The task was to find, among 11 crystals of space group Cm, one whose density was 5.0 g/cm³ within 0.2 g/cm³. Candidates were calculated one at a time with LDA in Quantum ESPRESSO.

For guidance, the mean atomic mass was already available for every candidate, as listed.

| candidate | mean atomic mass (u) |
|---|---|
| AlGaIn2O6 | 42.2 |
| Cr3Ag3Te3SeS2 | 83.8 |
| Pt5Mo | 178.6 |
| WMoC2S2 | 61.3 |
| AlGa6InAs6P2 | 67.0 |
| ScInN2 | 46.9 |
| Nb4CN3 | 53.2 |
| Mg2TeSe | 63.8 |
| Sc2TiSiO7 | 25.3 |
| ScAlN2 | 25.0 |
| ScGaN2 | 35.7 |

For crystals of space group Cm, a higher mean atomic mass had mostly come with a higher density in earlier results, so the search followed that trend.

1. For the first candidate, Mg2TeSe, the density came out as 3.7 g/cm³.
2. The result was below the target, so Cr3Ag3Te3SeS2 came next, at a higher mean atomic mass of 83.8 u. It gave 6.8 g/cm³.
3. Following a straight line through the last two points to a mean atomic mass of about 72.2 u, we chose AlGa6InAs6P2 (67.0 u). The result was 5.0 g/cm³.

This was the crystal the search had been looking for, found after three runs.